We want the strain along [001] under uniaxial stress at which TiO2 (Pbcn) has a static permittivity of 70.7. A tolerance of 0.7 is allowed. The runs use PBEsol in VASP. Only -0.8, 0, +0.8 and +1.6 % can be used as settings.

The search begins at +1.6 %, where the value is 76.5.
The first run used the setting at one end of the range, and its value came out too high. Only settings on one side remain, so +0.8 % is next. It gives 70.6.
This is within the tolerance. The search ends after two runs.